The aim is an ionisation energy of 5.00 eV (within 0.03 eV) among 10 films that contain antimony. LDA calculations in GPAW 26.7.0 treat one candidate at a time. The structures used here come from relaxations with PBEsol.

Previously calculated values of the band gap for all candidates are collected in the table that follows.

```
candidate           crystal structure                     film  band gap (eV)
Ga3SbAsP(11-20)                  P3m1                    4.1 Å          1.373
AlGaSbAs(11-20)                     –   8 Å, Sb at the surface          0.439
In3Sb2As(100)                   I-4m2                    4.5 Å          0.795
Be5Sn5Sb4P6(110)                    –  10 Å, Sb at the surface          0.453
In5Sb2As3(110)                      –  11 Å, Sb at the surface          0.305
GaInSb2(11-20)                      –   9 Å, Sb at the surface          0.939
KSbF6(001)                      Fm-3m                   13.6 Å          5.185
GaInSbN(11-20)                    R3m                    3.9 Å          1.553
Al3B5Sb2N10(11-20)                  –   7 Å, Sb at the surface          1.889
Ga5Sb3As2(100)                      –   8 Å, As at the surface          0.695
```

Earlier results for films that contain antimony indicate that those with a larger band gap mostly have a higher ionisation energy, which is used to guide the search.

First in line is AlGaSbAs(11-20), with an ionisation energy of 4.77 eV. Since the value is too low, Ga5Sb3As2(100) is tried next, having a larger band gap of 0.695 eV. It yields 4.89 eV. A larger band gap is needed, and In3Sb2As(100) (0.795 eV) is calculated next, returning 4.99 eV. The result matches the target of 5.00 eV, so this crystal is the one sought.